We seek the biaxial strain in the (001) plane for which the strain normal to the plane of SrTiBePb2 (P4/nmm) equals 0.496 % within 0.100 %. The calculations are done with PET-OMat-S using UPET 0.3.1. Calculations could be carried out at -1.5, -0.75, +0.75 and +1.5 % and at no other settings.

At +0.75 %, the calculation yields −0.574 %.

The result so far is too low. It is known that a crystal that is stretched in a plane usually gets thinner across it. The next run therefore uses −1.5 %. It gives 1.126 %.

The last two runs suggest, on a straight line, a setting of about −0.67 %. The closest available choice is −0.75 %, which gives 0.561 %.

This is close enough to the target value of 0.496 %. The search therefore ends.